The task is to find, among 11 crystals of space group I4_1/a that contain oxygen, a crystal with a Young's modulus of 29.1 GPa, to within 6.0 GPa. Each candidate is calculated separately with PBEsol in VASP.

Earlier calculations give the volume per atom of each candidate. The table below lists these values.

| candidate | volume per atom (Å³) |
|---|---|
| NaReO4 | 13.940 |
| YAsO4 | 11.583 |
| BiPO4 | 11.686 |
| MoPbO4 | 14.690 |
| CaSeO4 | 12.336 |
| SrWO4 | 14.488 |
| InAsO4 | 10.935 |
| AgReO4 | 13.452 |
| CaWO4 | 12.845 |
| ZrGeO4 | 10.405 |
| BaWO4 | 16.448 |

A trend from earlier results guides the choice. Among crystals of space group I4_1/a that contain oxygen, those whose volume per atom is larger mostly have a Young's modulus that is lower.

We begin with CaWO4. Its Young's modulus comes out as 77.1 GPa.

That is too high, so next we pick a crystal with a larger volume per atom: NaReO4, at 13.940 Å³. It gives 35.0 GPa.

The result lies within the tolerance, so we have found the crystal we wanted after two runs.